Searching films with (010) faces for a target electron affinity

Among 12 films with (010) faces, one with an electron affinity of 4.840 eV is sought, within 0.050 eV. The candidates are calculated one by one with PBEsol+D3(BJ) in GPAW. Geometries were taken from an r2SCAN relaxation done beforehand.

Earlier calculations give the band gap for every candidate. They are listed here.

<table>
<tr><th>candidate</th><th>crystal structure</th><th>film</th><th>band gap (eV)</th></tr>
<tr><td>ZnCdSeS(010)</td><td>Pmc2_1</td><td>21.1 Å</td><td>1.2</td></tr>
<tr><td>Ge2SnN4(010)</td><td>P2_1/m</td><td>8.0 Å</td><td>0.3</td></tr>
<tr><td>LiInSe2(010)</td><td>Pna2_1</td><td>4.2 Å</td><td>2.3</td></tr>
<tr><td>AlIn2P3(010)</td><td>Cc</td><td>10.5 Å</td><td>1.4</td></tr>
<tr><td>Al3GaIn2As3P3(010)</td><td>Cm</td><td>18.2 Å</td><td>1.1</td></tr>
<tr><td>CsBaI3(010)</td><td>Pnma</td><td>10.5 Å</td><td>3.6</td></tr>
<tr><td>AlGa2As2P(010)</td><td>Cm</td><td>7.9 Å</td><td>1.1</td></tr>
<tr><td>NaNO2(010)</td><td>Imm2</td><td>10.8 Å</td><td>1.9</td></tr>
<tr><td>Cd3Te2Se(010)</td><td>Imm2</td><td>6.7 Å</td><td>1.5</td></tr>
<tr><td>Ga6As5P(010)</td><td>Cm</td><td>6.0 Å</td><td>0.3</td></tr>
<tr><td>Mg2Zn4Te3S3(010)</td><td>Cm</td><td>12.4 Å</td><td>1.7</td></tr>
<tr><td>Ag4TeSe(010)</td><td>Pc</td><td>4.3 Å</td><td>1.4</td></tr>
</table>

Among films with (010) faces, a larger band gap usually goes with a smaller electron affinity. The search uses this to pick the next candidate.

First, AlIn2P3(010) is calculated. It gives 3.905 eV. The last result is too low. A smaller band gap should help, so Ga6As5P(010) (0.3 eV) is calculated. It gives 4.859 eV. This crystal is the one that was searched for.